Screening crystals that contain molybdenum for a target density

Which of 15 crystals that contain molybdenum has a density of 12.84 g/cm³, within 0.30 g/cm³? Calculations in UPET 0.3.1 with PET-MAD-S 1.6 answer this, one candidate after another.

The mean atomic mass of all candidates is already available. It is listed below.

| candidate | mean atomic mass (u) |
|---|---|
| Hf2Mo2C3 (R3m) | 83.56 |
| MoTe3O12 (P4/mmm) | 41.92 |
| Zr3Mo2N5 (R-3m) | 53.56 |
| W2MoSi5Ge (Fmm2) | 75.19 |
| Nb2Mo2CN3 (P3m1) | 53.97 |
| Nb2Mo3N5 (P-6m2) | 54.37 |
| WMoC (P3m1) | 97.27 |
| TiTaMo2 (Heusler) | 105.18 |
| NaMoO3F (P2_1/m) | 30.99 |
| VMo3N4 (P2/m) | 49.35 |
| TaMo (Cmmm) | 138.45 |
| WMo (R-3m) | 139.90 |
| MoSi2 (P6/mmm) | 50.71 |
| Nb4WMo3 (I4/mmm) | 105.41 |
| Cu5Mo (P6_322) | 68.95 |

We use a rule from earlier results for crystals that contain molybdenum. In these crystals, the density mostly rises with the mean atomic mass. So a higher mean atomic mass points to a higher density.

1. The search begins with VMo3N4, which gives 8.44 g/cm³.
2. This result is too low. A crystal with a higher mean atomic mass is tried next. That is WMoC, with a mean atomic mass of 97.27 u. It gives 12.95 g/cm³.

The value meets the target of 12.84 g/cm³. The search ends with this crystal.